Using VASP with PBE, we determine the strain along [11-20] under uniaxial stress at which the volume per atom of ScInN2 (R3m) comes to 15.371 Å³, allowing a tolerance of 0.005 Å³. Runs are limited to 0, +0.75, +1.5 and +2.25 %, and no intermediate settings are available.

The initial calculation at 0 % yields 15.334 Å³. So far the value is too low. It is known that stretching a crystal usually gives it more volume. The search therefore moves to +0.75 %, which gives 15.372 Å³. The target value is thus reached within the tolerance, and the search ends at this point. An interpolation between the runs places the exact value of 15.371 Å³ at about +0.730 %.